This entry tracks a search over pressure for RbN3 (P4/mmm). The target is a volume per atom of 16.9 Å³ within 0.2 Å³, and each run uses r2SCAN in VASP 6.6.1. Of all possible settings, only 0, 4, 8 and 12 GPa can be used in a run.

A first run is made at 0 GPa and gives 19.5 Å³. Result too high at this point. It is known that pressure lowers the volume per atom. Following that, 4 GPa was tried and gave 17.0 Å³. Close enough to 16.9 Å³. Done after two runs.